## Screening crystals of space group R-3m for a target density

Which of these 12 crystals of space group R-3m has a density of 6.811 g/cm³, within 0.600 g/cm³? We calculate the density one candidate at a time, using SCAN in VASP 6.6.1.

The table lists the known mean atomic mass of each candidate.

```
candidate	mean atomic mass (u)
NaInF4	35.63
RbBiSe2	113.10
Ag	107.87
K4ZnP2	40.53
NaYS2	44.00
YAlN2	35.98
PtIr	193.65
TaW4	183.26
Hf8C5	114.46
Zr2Hf2TiN5	65.73
InAlN2	42.45
ScInN2	46.95
```

The choice follows a trend seen in earlier results. For crystals of space group R-3m, those with a higher mean atomic mass mostly have a higher density.

1. The first run is on Hf8C5. It gives 12.729 g/cm³.
2. Too high. We choose Zr2Hf2TiN5, with a lower mean atomic mass of 65.73 u. It gives 9.668 g/cm³.
3. The result is above target. We move to a lower mean atomic mass and pick K4ZnP2 (40.53 u). Result: 1.993 g/cm³.
4. Linear estimate from the last two results: mean atomic mass near 56.35 u. Closest remaining candidate: ScInN2, at 46.95 u. Result: 6.508 g/cm³.

This is the crystal that was looked for. The search ends after four runs.